The aim is to find, among 11 single layers, one with an electron affinity of 1.4 eV, within 0.1 eV. Candidates are calculated one after the other with LDA in GPAW. The crystal structures were relaxed beforehand with HSE06+D3.

Earlier calculations give the band gap of each candidate:

| candidate | band gap (eV) |
|---|---|
| Ga2SnI6 | 2.2 |
| Al2Se5 | 1.4 |
| SiBiTe3 | 1.3 |
| Sb2Te2Se | 0.6 |
| CaCl2O4 | 3.2 |
| InSiTe3 | 0.8 |
| SbSe2 | 1.0 |
| AsSe2 | 1.7 |
| PdPt3S8 | 1.2 |
| As2Te2S | 0.8 |
| InS | 1.6 |

Previous results on single layers indicate that the electron affinity is mostly smaller when the band gap is larger. This trend directs the search.

Run 1: InSiTe3, with an electron affinity of 4.6 eV. The result exceeds the target. Next comes CaCl2O4, whose band gap is larger at 3.2 eV. Result: 1.4 eV. This matches 1.4 eV within the tolerance. The search ends here.